The aim was to find which of 9 crystals that contain indium had a volume per atom of 11.131 Å³, within 0.700 Å³. The volume per atom was calculated for one candidate at a time with r2SCAN in VASP. For all candidates, the mean atomic mass was known beforehand:

```
candidate     structure  mean atomic mass (u)
In4Cu7Au          P-3m1                  91.8
Al2GaInP4         P-4m2                  45.3
InAu2Sb3           P3m1                 145.7
AlIn2BN4             Cm                  40.4
Sc2AlInN4          P2/m                  36.0
Al3Ga3In2N8          Pm                  39.5
InGe4Bi3Te10         Pm                 128.2
YInP2            P4/mmm                  66.4
AlIn2SbP2         I-4m2                  73.4
```

The choice of candidates followed a trend seen in earlier results for crystals that contain indium: where the mean atomic mass was higher, the volume per atom was mostly larger as well. First, YInP2 was calculated. Its volume per atom came out as 22.282 Å³. Above target, so the search moved to a lower mean atomic mass: Al3Ga3In2N8 (39.5 u) gave 12.029 Å³. A straight line through the two latest results set the target near a mean atomic mass of 37.1 u, so Sc2AlInN4, at 36.0 u, was calculated next. It gave 11.023 Å³. The match was found here, after three runs.